To locate the pressure at which YScGa2N4 (Cm) attains a lattice parameter b of 3.1298 Å within 0.0020 Å, we performed PBE calculations in the unnamed plane-wave code at several settings. Only the settings 0, 3, 6 and 9 GPa are admissible in the runs, which means that the search proceeds over these values alone.

A first calculation at 0 GPa gives a value of 3.1443 Å. As the current result is too high and pressure usually shortens the lattice parameters, the search continues on the side this indicates, with 3 GPa. That run gives 3.1346 Å.

The change moved the value toward the target without reaching it. The next run is therefore made further on, at 9 GPa, and yields 3.1204 Å. Fitting a straight line to the last two results suggests a setting of about 5.0 GPa. The run at 6 GPa, which is closest to this estimate, gives 3.1266 Å. Between the neighbouring settings 3 GPa and 6 GPa the result passes the target of 3.1298 Å, but neither lies within the tolerance, so no setting is found. The nearest is 6 GPa, which gives 3.1266 Å. A linear interpolation between the two results reaches the target at roughly 4.8 GPa.

For reference, all runs are summarized below in the order in which they were made.

| pressure (GPa) | b (Å) |
|---|---|
| 0 | 3.1443 |
| 3 | 3.1346 |
| 9 | 3.1204 |
| 6 | 3.1266 |